### Number of layers as a control parameter for the ionisation energy of MoSe2 (P6_3/mmc)

The number of layers at which the ionisation energy of MoSe2 (P6_3/mmc) reaches 5.162 eV, within 0.010 eV, was determined from HSE06@PBE calculations performed with GPAW 26.7.0. All calculations were performed on geometries previously relaxed with rVV10. Runs can be performed only at the settings 1, 2, 3 and 4 layers, and no intermediate values are accessible.

The search was started at 1 layer, where 5.470 eV was found. The first run sat at the edge of the available settings and exceeded the target. The search therefore moved inward to 2 layers, where the result was 5.292 eV. Since the previous change was insufficient though correct in direction, the next run was made further on, at 4 layers, yielding 5.158 eV. Agreement within the tolerance was thereby reached after three runs, and the search was ended.